Using r2SCAN in the unnamed code, we search for the pressure at which the lattice parameter c of Ta2Nb5VN8 (P3m1) equals 23.7105 Å within 0.0050 Å. The available runs cover 0, 3, 6, 9 and 12 GPa, and no other settings.

We start at 0 GPa and get 23.7734 Å.

At this point the result is too high, and pressure usually shortens the lattice parameters. The search therefore continues with 6 GPa, which yields 23.7120 Å.

We are within the tolerance now, so the search stops here after two runs.